Find, with PBE in GPAW, the share of K replaced by Rb that gives K3Cr2AgO8 (P-3m1) a lattice parameter a of 5.94 Å within 0.01 Å. Runs are possible only at 0, 33.3, 66.7 and 100 %.

At 66.7 %: 6.03 Å.

The value exceeds the target. A second run at 33.3 %, to find the direction, gives 5.99 Å.

Not far enough yet. Further on, at 0 %, the result is 5.94 Å.

This is within the tolerance of the target, so the search ends.